Band gap of Si3GeO8 (P2/m) as a function of biaxial strain in the (010) plane

Target: a band gap of 3.97 eV for Si3GeO8 (P2/m), to within 0.03 eV. Variable: biaxial strain in the (010) plane. Calculations: PBEsol, VASP 6.6.1. Calculations are available only at -2, -1, 0, +1 and +2 %.

At 0 %, the calculation yields 3.84 eV. The value falls short of the target. One run does not show which way to go, so the next is at −2 %, giving 4.16 eV.

A straight line through the last two results puts the target near −0.8 %. At −1 %, the nearest setting available, the value is 3.99 eV. This is within the tolerance of the target, and the search ends.

Below, each run described above appears in the order it was made.

```json
[
  {"strain (%)": 0, "band gap (eV)": 3.84},
  {"strain (%)": -2, "band gap (eV)": 4.16},
  {"strain (%)": -1, "band gap (eV)": 3.99}
]
```